Dependence of the density of Ag2BrCl (R-3m) on biaxial strain in the (0001) plane

The aim is to find the biaxial strain in the (0001) plane at which Ag2BrCl (R-3m) has a density of 5.815 g/cm³ within 0.010 g/cm³, using PBE calculations in VASP. Runs are available only at -3, -1.5, 0, +1.5 and +3 %.

Run 1 at 0 %: 5.864 g/cm³. The last result is too high. Given that stretching a crystal usually lowers its density, the search continues with +3 %. The result there is 5.779 g/cm³.

The last two results, joined by a straight line, point to about +1.7 %. We run the nearest available setting, +1.5 %, and obtain 5.819 g/cm³. This is within the tolerance, and the search ends.